The aim is to find the pressure at which MgTe (wurtzite) has a density of 3.956 g/cm³ within 0.020 g/cm³, using PBEsol calculations in VASP 6.6.1. Runs are available only at 0, 1, 2, 3 and 4 GPa.

We begin at 0 GPa and obtain 3.775 g/cm³. The last result is too low. Given that pressure raises the density, the search continues with 2 GPa. The result there is 3.967 g/cm³. The search is complete after two runs, since this value is within the tolerance.